**Setting the minimum direct gap of WMoTe2Se2 (P3m1) through the biaxial strain in the (0001) plane**

Using rev-vdW-DF2 in Quantum ESPRESSO 7.5, I looked for the biaxial strain in the (0001) plane that brings the minimum direct gap of WMoTe2Se2 (P3m1) to 1.28 eV, to within 0.02 eV. Keep in mind that we can run it at -1.5, 0, +1.5 and +3 %, and at no other setting.

At +1.5 %, the first calculation gave 1.00 eV. That is too low, and from one run alone it isn't clear which way to go, so the second run was at +3 %. It gave 0.88 eV. A straight line through the last two runs reaches the target at about -2.0 %. The nearest setting available is -1.5 %, which gave 1.27 eV. That meets the target within the tolerance, so there was no need to go further. In all, the search used three runs.